Finding a crystal with a given formation energy among crystals that contain hafnium

Here the question is which of 12 crystals that contain hafnium reaches a formation energy of −1.1620 eV/atom, give or take 0.1000 eV/atom. The formation energy is computed for one candidate at a time, with r2SCAN+rVV10 in the unnamed plane-wave code. For all candidates, the mean atomic mass is known in advance:

```
candidate           mean atomic mass (u)
HfGaP2F (P-6m2)                     65.8
Li4HfCO6 (C2)                       26.2
HfPdTe4 (P2/m)                     132.6
Hf3Ge3N4O6 (Amm2)                   56.6
MgHfN2 (P3m1)                       57.7
HfAl2PbO6 (P4/mmm)                  53.6
HfSi6C7 (R3m)                       30.8
Hf2SiSnO8 (Cmm2)                    52.6
HfNb3O8 (Immm)                      48.8
HfIn2CdO6 (P-6m2)                   61.7
HfMoTe2Se2 (P3m1)                  114.6
HfSiSnC (R3m)                       84.3
```

Among crystals that contain hafnium, a higher mean atomic mass has mostly gone with a higher formation energy in earlier results. This guides which candidate to try next.

1. The first candidate is HfNb3O8, and its formation energy comes out as −3.0357 eV/atom.
2. The value is too low. HfMoTe2Se2, whose mean atomic mass is higher at 114.6 u, comes next and gives −0.7067 eV/atom.
3. The result is too high. Going to a lower mean atomic mass leads us to HfSiSnC (mean atomic mass 84.3 u), with a result of 0.2231 eV/atom.
4. With HfSiSnC, the result moved the wrong way. The rule of thumb is only a rough guide, and the mean atomic mass is not all that matters. We carry on. Since the result is above the target, the next candidate should have a lower mean atomic mass. We choose Hf2SiSnO8 (52.6 u), which gives −3.0242 eV/atom.
5. A linear estimate from the last two results places the target near a mean atomic mass of 70.8 u. The nearest remaining candidate is HfGaP2F (65.8 u), which yields −1.1261 eV/atom.

This crystal therefore meets the target of −1.1620 eV/atom, and the search is complete.